# Crystals of space group Imma: search by shear modulus

The goal is to find, among 10 crystals of space group Imma, one with a shear modulus of 45 GPa ± 2 GPa. Each candidate is calculated with SevenNet-0 in SevenNet. The volume per atom of each candidate is known from earlier calculations:

| candidate | volume per atom (Å³) |
|---|---|
| Na2AlNiF7 | 12.25 |
| MgZnGeO4 | 10.58 |
| TiMnCo | 12.34 |
| ZnGeSnO4 | 13.39 |
| AlGaO3 | 9.38 |
| HfCrW | 16.81 |
| CaTa2SnO7 | 13.67 |
| YMgIr | 20.15 |
| MoSnS4 | 22.64 |
| ZnCdGeO4 | 12.24 |

Among crystals of space group Imma, a larger volume per atom has mostly gone with a lower shear modulus in earlier results. The search uses this to pick candidates.

First, MoSnS4 is calculated, giving a shear modulus of 13 GPa. That is too low, so a crystal with a smaller volume per atom comes next: HfCrW, with a volume per atom of 16.81 Å³. It gives 45 GPa. With this result, the sought crystal is found and the search is complete.